Strain along [0001] under uniaxial stress required for a target minimum direct gap in Li3AlH6 (R-3)

At which strain along [0001] under uniaxial stress does the minimum direct gap of Li3AlH6 (R-3) reach 4.33 eV, within 0.01 eV? Calculations with MS2 in GPAW answer this. Runs are available only at 0, +1, +2 and +3 %.

The first run, at 0 %, gives 4.43 eV. With the extreme setting, the first result was too high. The search therefore continued on the one remaining side with +2 %, which gave 4.36 eV. A linear estimate from the last two results puts the target near +2.9 %. The closest setting is +3 %, which gives 4.33 eV. This lies within the tolerance of the target, so the search ends.

Below, each run appears in the order in which it was made.

```
strain (%)  minimum direct gap (eV)
0                              4.43
2                              4.36
3                              4.33
```